The 8 crystals of space group C2/c that contain tin are searched for a volume per atom of 24.924 Å³, within 0.500 Å³, by calculating one candidate at a time with r2SCAN in VASP 6.6.1.

The mean atomic mass of each candidate is already known:

\begin{tabular}{lr}
\hline
candidate & mean atomic mass (u) \\
\hline
HfSnS4 & 71 \\
NaFeSn2O6 & 41 \\
Si2SnO6 & 30 \\
K2Sn2Se5 & 79 \\
CdSi2SnO6 & 38 \\
In2AuSn2 & 133 \\
CuSi2SnO6 & 33 \\
Ge2SnO6 & 40 \\
\hline
\end{tabular}

The choice is guided by earlier results for crystals of space group C2/c that contain tin: where the mean atomic mass is higher, the volume per atom is mostly larger as well.

The search starts with NaFeSn2O6, whose volume per atom comes out as 13.841 Å³. Since the value is too low, the search moves to a higher mean atomic mass: K2Sn2Se5 (79 u), giving 30.612 Å³. By a straight line through the last two results, the target lies at a mean atomic mass of about 66 u. HfSnS4 (71 u) is nearest and yields 24.514 Å³. This crystal meets the target 24.924 Å³ within the tolerance and ends the search after three runs.